Setting the volume per atom of TiV2W3N6 (Imm2) by adjusting the strain along [001] under uniaxial stress

Which strain along [001] under uniaxial stress brings the volume per atom of TiV2W3N6 (Imm2) to 9.66 Å³, give or take 0.02 Å³? The calculations below, done with r2SCAN in VASP 6.6.1, settle it. Keep in mind that calculations could only be done for -3, -1.5, 0, +1.5 and +3 %.

I began at -1.5 % and got 9.47 Å³.

Here the physics helps: stretching a crystal usually gives it more volume. With the current value too low, the search moves to +1.5 %, giving 9.65 Å³. That is within tolerance of the target, so the search stops here.